## Searching crystals that contain gallium for a wanted Young's modulus

Question: which of these 12 crystals that contain gallium reaches a Young's modulus of 58 GPa, within 9 GPa? We answer it with PBEsol in VASP, one candidate per run.

The table below shows the mean nearest-neighbour distance for each candidate. These values come from earlier calculations.

```
candidate	structure	mean nearest-neighbour distance (Å)
ScGaAg2	Heusler	2.8122
ScGa3N4	Cm	1.9609
YGaInN3	P3m1	2.2687
AlGaIn2S6	R3	2.4184
AlGaAu	P4mm	2.5485
Al2GaInN4	P4/mmm	2.0390
Ga2AgAsSeS	C222_1	2.3921
AlGa2Cd3As3Se3	Cm	2.4900
Al5GaN6	P31m	1.8953
AlGaPN	Cm	2.0531
Y2GaInN4	P2/m	2.2904
AlGa2SbP2	P3m1	2.4007
```

Among crystals that contain gallium, the Young's modulus is mostly lower where the mean nearest-neighbour distance is larger. This is known from earlier results. We choose candidates with it in mind.

1. Candidate 1 is YGaInN3. We get a Young's modulus of 180 GPa.
2. The result is too high. Next comes a crystal with a larger mean nearest-neighbour distance. We take AlGaAu (2.5485 Å) and get 75 GPa.
3. The result is too high, so we go to a larger mean nearest-neighbour distance. The next candidate is ScGaAg2 (mean nearest-neighbour distance 2.8122 Å). We get 60 GPa.

The search ends here, after three runs. This is the crystal we looked for.